At which pressure does the minimum direct gap of Si2GeN4 (Pm) reach 3.955 eV, within 0.010 eV? We answer this with PBEsol calculations in GPAW. Runs can be carried out only at 0, 1.5, 3, 4.5 and 6 GPa, with no intermediate settings.

We start at 0 GPa and obtain 3.821 eV. The opening run at the edge of the range produced a value that is too low. With one side excluded, the search continues at 1.5 GPa, which yields 3.887 eV. A straight line through the last two runs reaches the target at about 3.0 GPa. The nearest available setting, 3 GPa, gives 3.949 eV. No further adjustment is required, as this result meets the tolerance.

Below, the runs appear in the order in which they were made.

| pressure (GPa) | minimum direct gap (eV) |
|---|---|
| 0 | 3.821 |
| 1.5 | 3.887 |
| 3 | 3.949 |